The question here is which pressure brings the change in volume per atom of Co2NiSi6 (P-3m1) to -1.69 %, within 0.30 %. I ran PBEsol in Quantum ESPRESSO to find it. The available runs cover 4, 8, 12 and 16 GPa and nothing in between.

My first calculation is at 16 GPa. It gives -6.80 %. My first run used a setting at one end of the available range, and the value came out too low. That left only the settings on one side. I ran 8 GPa next, and it gave -3.67 %. From a straight line through the last two runs I expect the target near 2.9 GPa, so I go to 4 GPa, the closest available. The result is -1.77 %. This result meets the target within the tolerance, and three runs were enough.